Using PBE+D3(BJ) in ABINIT 10.8.3, I searched for the pressure that brings the mean nearest-neighbour distance of BP (wurtzite) to 1.938 Å, within 0.001 Å. The available settings are 0, 2, 4 and 8 GPa. No runs are possible between or beyond these values.

My first run was at 0 GPa. It gave 1.946 Å. The current value is too high. Pressure usually brings the atoms closer together, so I chose 4 GPa as the next setting. It gave 1.931 Å. A linear estimate from the last two runs points to about 2.1 GPa. I used 2 GPa, the closest available setting, and it gave 1.938 Å. Since this lies within the tolerance, no further runs were needed. The search took three runs in total.